Finding the strain along [001] under uniaxial stress that gives AlWMo2 (Ama2) a chosen mean nearest-neighbour distance

We seek the strain along [001] under uniaxial stress at which AlWMo2 (Ama2) has a mean nearest-neighbour distance of 2.552 Å, to within 0.001 Å, and we use r2SCAN in VASP 6.6.1 to find it. The calculations cover only the settings -2.4, -1.2, 0, +1.2 and +2.4 %.

The first run, at 0 %, gives 2.548 Å.

So far the value is too low. Given that stretching a crystal usually moves its atoms apart, the search turns to +1.2 %, where the calculation yields 2.550 Å.

A linear estimate from the last two runs places the target near +2.4 %. We run at +2.4 %, the closest available setting, and obtain 2.553 Å.

With this value inside the tolerance, the search stops. It takes three runs in all.

The runs discussed so far are summarised in the following table, in chronological order.

```
strain (%)  mean nearest-neighbour distance (Å)
0                                         2.548
1.2                                       2.550
2.4                                       2.553
```